Screening single layers for electron affinity

Calculations with PBE+D3(BJ) in CP2K 2026.2, carried out for one candidate at a time, are used to find which of 11 single layers has an electron affinity of 3.908 eV within 0.100 eV. Earlier calculations give the band gap of each candidate, as listed in the following table.

```
candidate    band gap (eV)
CaBiS2F               0.72
BiSb3Te2Se4           0.88
GeSnSe4               0.26
GeC                   2.10
Sn3Se2S4              0.96
Cd2AsI                0.37
H3OF                  7.84
AlOF                  5.88
Sb2S3                 1.37
GeSn3C4               1.40
LaIO                  3.89
```

The choice of candidates rests on a trend seen in earlier results for single layers, where a larger band gap mostly comes with a smaller electron affinity.

The search begins with GeC, whose electron affinity comes out as 2.763 eV. Since the result is too low, Cd2AsI is chosen next for its smaller band gap (0.37 eV). Its calculation yields 3.841 eV. With its result inside the tolerance, this crystal is the one sought, and no further candidates are examined.